# The lattice parameter c of GaIn3N4 (Cm) as a function of share of In replaced by Sc

At which share of In replaced by Sc does the lattice parameter c of GaIn3N4 (Cm) reach 6.310 Å, within 0.001 Å? Calculations with PET-MAD-S 1.6+D3(BJ) in UPET are used to answer this. Calculations are available at 0, 33.3, 83.3 and 100 % and at no other settings.

We begin at 83.3 %, where the calculation yields 6.306 Å. Because one result cannot indicate the direction, and this one lies below the target, a second point at 0 % is calculated. It comes out at 5.974 Å.

The last step went the wrong way, so the next run is placed on the other side, at 100 %. It gives 6.312 Å. Both 83.3 % and 100 %, adjacent in the list of settings, give results on opposite sides of the target of 6.310 Å, and neither is close enough. The nearer is 100 %, with 6.312 Å. Interpolating linearly between them gives about 94 %.